We sought the strain along [0001] under uniaxial stress at which the mean nearest-neighbour distance of GeC (R-3m) reaches 1.808 Å, within 0.001 Å, using RPBE calculations in VASP. Runs are available at -1.2, 0, +1.2 and +2.4 % and at no other settings.

Starting at 0 %, we obtain 1.803 Å.

The current value is too low. As stretching a crystal usually moves its atoms apart, the appropriate next setting is +1.2 %, and this yields 1.807 Å. This meets the target within the tolerance, and the search is therefore complete.